Which of 12 crystals of space group P4/nmm has a density of 7.0 g/cm³, within 0.2 g/cm³? The density is calculated for one candidate at a time, with PBEsol in SIESTA 5.4.2. For all candidates, the mean atomic mass is known in advance. The values are as follows.

| candidate | mean atomic mass (u) |
|---|---|
| MgCuAs | 54.26 |
| LaCoPS | 65.22 |
| BaMgSi | 63.24 |
| LaAuSb2 | 144.85 |
| NaAuSe | 99.64 |
| InSb | 118.29 |
| CsLiS | 57.30 |
| CaClF | 31.51 |
| CsNaS | 62.65 |
| CsKS | 68.02 |
| ZrAg | 99.55 |
| LaFeAsO | 71.42 |

Earlier results for crystals of space group P4/nmm suggest a rule. A higher mean atomic mass mostly comes with a higher density. Candidates were chosen with this in mind. First, CsKS is tried. It gives a density of 3.3 g/cm³. The result is too low. The next crystal, InSb, has a higher mean atomic mass of 118.29 u. It yields 7.0 g/cm³. The crystal meets the condition. The search took two runs.